I search for the pressure that gives Sn (bcc) a mean nearest-neighbour distance of 3.174 Å, within 0.004 Å. The runs use PBEsol in GPAW. I can run the calculations at 0, 1.5, 3 and 4.5 GPa and at no other settings.

My first run is at 0 GPa. It gives 3.226 Å. The value so far is too high. Since pressure usually brings the atoms closer together, I move to 1.5 GPa, which gives 3.200 Å. A straight line through the last two results points to about 3.0 GPa. I run 3 GPa, the closest setting available, and it gives 3.176 Å. That result is close enough to 3.174 Å, and the search ends after three runs.